The aim is to find the biaxial strain in the (001) plane that brings the minimum direct gap of AlGaO3 (Cm) to 4.6 eV, to within 0.1 eV. Calculations use HSE06@PBE in GPAW. Geometries were relaxed with PBE before the runs reported here. Only the settings -1.6, -0.8, 0, +0.8 and +1.6 % are available for runs.

We start at 0 % and obtain 4.9 eV. This lies above the target. A second run at −0.8 % sets the direction and gives 5.0 eV. Next, a linear estimate: about +2.40 %. The nearest available setting is +1.6 %, and it gives 4.6 eV. This lies within the tolerance of the target, so the search ends after three runs.